### Biaxial strain in the (11-20) plane as a control on the mean nearest-neighbour distance of CdS (NiAs type)

We ask at which biaxial strain in the (11-20) plane the mean nearest-neighbour distance of CdS (NiAs type) reaches 2.7614 Å, within 0.0004 Å, and answer this with PET-OMat-S calculations in UPET. It should be kept in mind that the calculations were restricted to 0, +1, +2 and +3 %.

At 0 %, the initial run returns 2.7672 Å. Starting from an end setting, the search obtained a value above the target, so only settings on the opposite side remain under consideration. Of these, +1 % is taken next and gives 2.7633 Å. That moved toward the target without reaching it. Continuing in the same direction to +3 % gives 2.7589 Å. Fitting a straight line to the last two results gives an estimate of about +1.9 %. The nearest available choice is +2 %, where the calculation returns 2.7613 Å. With the result now inside the tolerance, the search ends. It required four runs in all.